The target for YCo4Ni (P-6m2) is a mean nearest-neighbour distance of 2.4624 Å, within 0.0020 Å. The setting to find is the shear strain between [11-20] and [0001], and SevenNet-0 calculations in SevenNet are used for it. The available settings are 0, +2.25, +4.5 and +6.75 %, and no others.

A first run at 0 % comes out at 2.5101 Å. We started at the end of the range, and the result came out too high. That leaves settings on one side only. Next is +4.5 %, which gives 2.4781 Å. A straight line through the last two runs reaches the target at about +6.7 %. The nearest available setting is +6.75 %, which gives 2.4623 Å. That is within the tolerance, so the search stops here.